The question addressed here is what biaxial strain in the (0001) plane gives SnPbTeSe (R3m) a mean nearest-neighbour distance of 3.008 Å, within 0.003 Å. It is answered by a sequence of LDA calculations in CP2K. Calculations are available only at the following settings: -3.6, -2.4, -1.2 and 0 %.

Starting at -1.2 %, the value obtained is 2.994 Å. So far the result is too low. It is known that stretching a crystal usually moves its atoms apart. The search therefore moves to 0 %, which yields 3.010 Å.

The result is within the tolerance, so no further run is needed. In total, two runs were made. An interpolation between the calculated points places the exact value of 3.008 Å at roughly -0.15 %.